At which pressure does W6Mo (C2/m) have a density of 18.848 g/cm³, within 0.030 g/cm³? We answer this question with PBEsol calculations in Quantum ESPRESSO. Our runs are limited to the settings 0, 3, 6 and 12 GPa.

The search starts at 0 GPa, where the result is 18.201 g/cm³. So far the result is too low. We know that pressure raises the density. This points to 6 GPa, which yields 18.533 g/cm³.

A linear estimate from the last two points puts the target at about 11.7 GPa. The closest setting available is 12 GPa, and it yields 18.848 g/cm³. This meets the target of 18.848 g/cm³ within the tolerance, and the search finishes after three runs.

Here are all the runs described above, listed from first to last:

\begin{tabular}{lr}
\hline
pressure (GPa) & density (g/cm³) \\
\hline
0 & 18.201 \\
6 & 18.533 \\
12 & 18.848 \\
\hline
\end{tabular}